# Finding the biaxial strain in the (0001) plane that gives Al5BN6 (R3) a set minimum direct gap

This section looks at the minimum direct gap of Al5BN6 (R3). We look for the biaxial strain in the (0001) plane where it equals 6.242 eV, within 0.010 eV. All runs use PBE0@PBE in GPAW 26.7.0. The crystal structures were relaxed with PBEsol before these calculations. The runs are limited to -0.5, 0, +0.5 and +1 %.

We start at -0.5 %. The result is 6.536 eV. The search started at one end of the range, and the result was too high. That leaves only the settings on one side. I chose 0 % for the next run. The result was 6.439 eV.

A linear estimate from the last two runs gives about +1.02 %. The closest setting we have is +1 %. The run there gives 6.244 eV. That is close enough to the target of 6.242 eV. The search stops here.